**Finding the biaxial strain in the (001) plane at which Sc2TaVO8 (I-4) reaches a chosen minimum direct gap**

We wish to determine the biaxial strain in the (001) plane that brings the minimum direct gap of Sc2TaVO8 (I-4) to 2.899 eV, to within 0.006 eV. The calculations are made in the unnamed plane-wave code with r2SCAN+rVV10. The available settings are limited to -1.5, 0, +1.5 and +3 %, and the answer must be sought among these.

At +3 %, the calculated value is 2.786 eV. With the first run at an end of the range and its result too low, the remaining candidates lie on one side. +1.5 % is run next and gives 2.823 eV.

The last two runs define a straight line, which crosses the target at approximately −1.6 %. At the nearest available setting, −1.5 %, we obtain 2.900 eV. This lies within the tolerance, and we stop the search at this point.

For reference, every run from the preceding steps is collected in the following table, in the order of execution.

```
strain (%)  minimum direct gap (eV)
3                             2.786
1.5                           2.823
−1.5                          2.900
```